This search aimed to find, among 13 crystals of three elements, one whose transverse speed of sound came within 0.100 km/s of 3.334 km/s. Each candidate was calculated in turn with r2SCAN using the unnamed code.

Earlier calculations had provided the volume per atom for every candidate. These values are given in the following table.

```
candidate  structure  volume per atom (Å³)
Hf4CN3         Pm-3m                  11.8
Sc4AlRu3       Im-3m                  17.0
HfNbC2        P4/mmm                  11.8
Ga2InAs3      P6_3mc                  24.6
AlGaAu          R-3m                  18.3
MgZrN2          P3m1                  12.7
TiNbN2         P-3m1                  10.1
ZrSO           P2_13                  15.6
Y4Bi3Sb        Pm-3m                  31.1
MnNiSn      P6_3/mmc                  15.3
ZrGeO4          Cmmm                  11.1
PdSiGe         I-4m2                  17.1
PtRhRu2         P4mm                  14.0
```

In selecting candidates, I relied on the trend found earlier for crystals of three elements: those with a larger volume per atom mostly showed a lower transverse speed of sound.

1. The first candidate was Hf4CN3, whose transverse speed of sound came out as 3.671 km/s.
2. The value exceeded the target, and PtRhRu2, whose volume per atom of 14.0 Å³ was larger, was calculated next. It gave 3.395 km/s.

It was thus the crystal the search had aimed at, and no further candidates were examined.